Search over biaxial strain in its plane for a chosen minimum direct gap of PtSeS (single layer)

For PtSeS (single layer) I look for the biaxial strain in its plane that brings the minimum direct gap to 1.56 eV, give or take 0.01 eV, using PBEsol in VASP. Runs are possible at -2, -1, 0, +1 and +2 % only, so I have to work with those points.

Starting point: 0 %, giving 1.62 eV. Too high, and the direction is unknown after one run. Second run at −1 %: 1.67 eV. The linear estimate from the last two runs is about +1.2 %. Nearest setting available: +1 %. Result: 1.56 eV. Close enough to 1.56 eV. I stop the search after three runs.

Below is each run from the steps above, kept in the order I carried them out.

<table>
<tr><th>strain (%)</th><th>minimum direct gap (eV)</th></tr>
<tr><td>0</td><td>1.62</td></tr>
<tr><td>−1</td><td>1.67</td></tr>
<tr><td>1</td><td>1.56</td></tr>
</table>